At which pressure does the density of HfSn3O8 (P2) come to 8.2 g/cm³, within 0.1 g/cm³? We answer this with PBEsol calculations in VASP 6.6.1. Only the settings 0, 3, 6 and 12 GPa are available for runs.

The first run, at 0 GPa, gives 7.6 g/cm³.
So far the result is too low, and pressure raises the density. The search therefore moves to 6 GPa, giving 7.9 g/cm³.
The last two runs, joined by a straight line, point to about 12.0 GPa. The nearest setting available is 12 GPa, which gives 8.2 g/cm³.
The result meets the target of 8.2 g/cm³ within tolerance, and the search is complete.